For PbTiO3 (I4/m), the biaxial strain in the (001) plane giving a volume per atom of 14.957 Å³ (within 0.020 Å³) is determined by a series of PBEsol runs in VASP. No settings other than 0, +0.75, +1.5 and +2.25 % were considered in the runs.

A first run at +0.75 % gives 14.637 Å³. The result is too low, and stretching a crystal usually gives it more volume. The next setting is therefore +1.5 %, for which 14.801 Å³ is obtained. Linear estimation from the last two results gives about +2.21 %. At +2.25 %, the nearest setting available, 14.966 Å³ is obtained. With this, the tolerance is satisfied. In total, three runs were made.